Strain along [001] under uniaxial stress as a control parameter for the volume per atom of ScIn7N8 (C2/m)

The question is at which strain along [001] under uniaxial stress the volume per atom of ScIn7N8 (C2/m) reaches 12.796 Å³, within 0.009 Å³. We answer it with PBE calculations in VASP 6.6.1. In this protocol, the allowed settings are fixed to -3, -2, -1 and 0 %. Intermediate settings cannot be run.

At 0 %, the first calculation gives 12.862 Å³. Known from physics: stretching a crystal usually gives it more volume. With the current value too high, the search moves to -2 % and obtains 12.735 Å³. The last two runs, joined by a straight line, point to roughly -1.0 %. At -1 %, the nearest setting available, the result is 12.798 Å³. The target is reached within the tolerance after three runs, and the search is complete.